Which biaxial strain in the (0001) plane sets the density of Al2Ga3Bi2Sb3 (R3m) to a given value

Calculations with PET-OMat-S in UPET were used to find the biaxial strain in the (0001) plane at which the density of Al2Ga3Bi2Sb3 (R3m) is 5.60 g/cm³, within 0.02 g/cm³. Only -2, -1, 0, +1 and +2 % can be run, and nothing in between.

Starting at +1 % gives 5.43 g/cm³.

The last value is too low, and stretching a crystal usually lowers its density. The next setting is therefore 0 %, with a result of 5.51 g/cm³.

A straight line through the last two runs hits the target at about −1.1 %. The nearest available setting is −1 %, which gives 5.60 g/cm³.

This meets the target within the tolerance. Total: three runs.